The goal is the strain along [110] under uniaxial stress that brings the transverse strain of LaNi2P2 (I4/mmm) to -0.634 %, within 0.070 %. We calculate with PBE in GPAW. For this question, the data set offers runs at -2, -1, +1 and +2 % and nowhere else.

Starting at -1 %, the calculation gives 0.358 %. The current value is too high, and a crystal that is stretched in one direction usually shrinks across it. The search therefore continues with +1 %, where it finds -0.339 %. From a linear estimate through the last two points, the target lies near +1.8 %. We take +2 %, the nearest setting, and get -0.661 %. This lies within the tolerance, so the search stops.